### Screening bromine vacancies by defect formation energy

Among 12 bromine vacancies, one with a defect formation energy of 2.5 eV is sought, within 0.1 eV. The defect formation energy comes from PBEsol runs in VASP, one candidate after the other.

Below is the maximum shift of a host atom for each candidate, as found in earlier calculations.

```
candidate   crystal structure                                                               defect  max. shift of a host atom (Å)
Cd2AsBr                  P3m1                                         Br vacancy, cell of 35 atoms                            0.3
LiBr                   I4/mmm  Br vacancy, +2% biaxial strain in the (001) plane, cell of 31 atoms                            0.1
CsKIBr                   Pmm2  Br vacancy, +1% biaxial strain in the (100) plane, cell of 31 atoms                            0.6
RbKIBr                 P4/mmm                                         Br vacancy, cell of 31 atoms                            0.3
NaYAsBr                P4/mmm                                         Br vacancy, cell of 31 atoms                            0.1
Na2ZnBr4                 Pnma                           Br vacancy (site 1 of 3), cell of 27 atoms                            0.2
AgBr                rock salt                                         Br vacancy, cell of 31 atoms                            0.8
Cs2ScCoBr6              P-3m1                                         Br vacancy, cell of 29 atoms                            0.4
MgSn2Br6                P-31m                                         Br vacancy, cell of 26 atoms                            0.5
Li6BrClO2              P4/mmm                                         Br vacancy, cell of 39 atoms                            0.0
Mg2AsBr                   R3m                                         Br vacancy, cell of 27 atoms                            0.2
Hg3Te2Br2               I2_13                                         Br vacancy, cell of 27 atoms                            0.5
```

Earlier results for bromine vacancies show that those with a larger maximum shift of a host atom mostly have a lower defect formation energy. This guides the choice of candidate.

1. The first candidate is the Br vacancy in Li6BrClO2, with a defect formation energy of 4.0 eV.
2. The last result is too high. A larger maximum shift of a host atom points to the Br vacancy in Cd2AsBr (0.3 Å), which gives 2.5 eV.

This crystal meets the target of 2.5 eV, and the search ends after two runs.